# Finding the pressure that gives CdRh2Sn (Heusler) the wanted Fermi velocity

The question is simple to state: what pressure gives CdRh2Sn (Heusler) a Fermi velocity of 4.08 ×10⁵ m/s, to within 0.01 ×10⁵ m/s? Calculations with r2SCAN+rVV10 in VASP 6.6.1 provide the answer. All structures come from an earlier relaxation with PBEsol. For this question, I am limited to 0, 2.5, 5 and 7.5 GPa.

My first run is at 0 GPa. The result is 3.99 ×10⁵ m/s.
Since I began at an extreme setting and the value was too low, every remaining candidate lies on one side of it. I therefore move to 2.5 GPa and obtain 4.03 ×10⁵ m/s.
A linear estimate based on the last two runs gives about 5.6 GPa. Since 5 GPa is the nearest setting available, I run it and find 4.08 ×10⁵ m/s.
That is close enough to the target of 4.08 ×10⁵ m/s, and I stop after three runs.